The biaxial strain in its plane required for a given mean nearest-neighbour distance of TlI (single layer)

The mean nearest-neighbour distance of TlI (single layer) depends on the biaxial strain in its plane. The setting at which it reaches 3.24 Å, within 0.01 Å, is located here by calculations with PBEsol in GPAW 26.7.0. Only the settings 0, +1.5, +3 and +4.5 % are accessible to calculation.

Starting at +3 %, one obtains 3.21 Å. The value falls short of the target. One run alone does not indicate the direction of change, so a further run follows at +1.5 %, giving 3.22 Å. Since the last result approached the target without reaching it, the setting is moved further on, to 0 %, yielding 3.24 Å. The deviation from the target is within the tolerance, and the search ends here.